We are looking among 10 crystals of space group Cm for one with a band gap of 3.374 eV, to within 0.100 eV. Each candidate is calculated separately with r2SCAN in GPAW. Before these calculations, all structures had been relaxed with PBEsol. The table below lists the mean atomic mass of each candidate, which is already known.

| candidate | mean atomic mass (u) |
|---|---|
| ZrNb3C2 | 65.66 |
| NaPTeH2O3 | 28.95 |
| Al6PN5 | 21.91 |
| Zn3Cd3Te2Se3S | 88.13 |
| Ga3InAs2P2 | 66.97 |
| AlGa5N6 | 38.30 |
| AlGa7Sb3As5 | 78.43 |
| InB5As6 | 51.53 |
| AlGa2P3 | 43.23 |
| Ga5SbAs2P4 | 62.01 |

For crystals of space group Cm, earlier results show a band gap that is mostly smaller where the mean atomic mass is higher. We let this guide which candidate to try.

First up is Zn3Cd3Te2Se3S, with a result of 1.461 eV.

To bring the value up we choose a lower mean atomic mass: InB5As6 has 51.53 u and gives 0.837 eV.

The result for InB5As6 moved away from the target, against the rule of thumb, so the mean atomic mass is not all that counts. We carry on with the search. Since we fell short, we look for a lower mean atomic mass. NaPTeH2O3, at 28.95 u, gives 3.393 eV.

The result lies within the tolerance, so this crystal is the one we wanted.